Formation energy across crystals of space group Immm: finding a match to the target

The question is which of 11 crystals of space group Immm has a formation energy of -2.5179 eV/atom, within 0.0900 eV/atom. The formation energy is calculated for one candidate at a time with PBE in Quantum ESPRESSO. From earlier calculations, the mean nearest-neighbour distance of each candidate is already known:

```
candidate   mean nearest-neighbour distance (Å)
Ni2Ru3Si10                                 2.37
ZrTi2RuO8                                  1.99
Y3SbAs2                                    2.92
Zr2TiC3                                    2.27
Pt2RhIrO8                                  1.99
Ni2Pd                                      2.55
Sn5SeS4                                    2.92
Hf2TiN3                                    2.22
In6Ni4CuAu                                 2.64
Hf2GeSnO8                                  2.00
MgHfB4                                     2.03
```

For crystals of space group Immm, earlier results show that the formation energy is mostly higher where the mean nearest-neighbour distance is larger, so the search follows that trend.

The search begins with Zr2TiC3, for which the formation energy is -0.8524 eV/atom.

Being too high, this calls for a candidate with a mean nearest-neighbour distance that is smaller. ZrTi2RuO8, at 1.99 Å, gives -2.5473 eV/atom.

That matches the target of -2.5179 eV/atom, and the search ends after two runs.